Among 14 crystals of three elements, one with a formation energy of -0.83 eV/atom, within 0.08 eV/atom, was sought. The formation energy was calculated for one candidate at a time with VASP at the PBE+U level. Values of volume per atom from earlier calculations are collected below for all candidates.

```
candidate	structure	volume per atom (Å³)
CoRhF5	C2/c	13.20
NbFeO3	Cmcm	11.80
EuZn5Ga	P6_3/mmc	18.30
EuOs2B2	Fddd	15.42
MnCrO3	Pna2_1	10.17
Gd3Pt7B2	R-3m	16.92
GdNi2B2	C2/c	12.39
Eu3Cd8Pd4	Fm-3m	22.77
GdPd3As2	C2/m	18.29
RbFe11O17	R3m	13.11
Eu3Ir4Ge4	I-43m	21.12
V4Cu2O11	C2/m	11.55
EuPtCl4	Pbcn	25.89
Eu3Ti2O7	I4/mmm	13.19
```

In earlier results for crystals of three elements, candidates with a larger volume per atom mostly showed a higher formation energy as well. The search is directed accordingly.

RbFe11O17 was calculated first, yielding a formation energy of -1.72 eV/atom. A result below the target was obtained, so Gd3Pt7B2 was selected, having a larger volume per atom of 16.92 Å³. The calculation gave -0.89 eV/atom. The value of -0.89 eV/atom for Gd3Pt7B2 satisfies the target of -0.83 eV/atom. This concluded the search after two runs.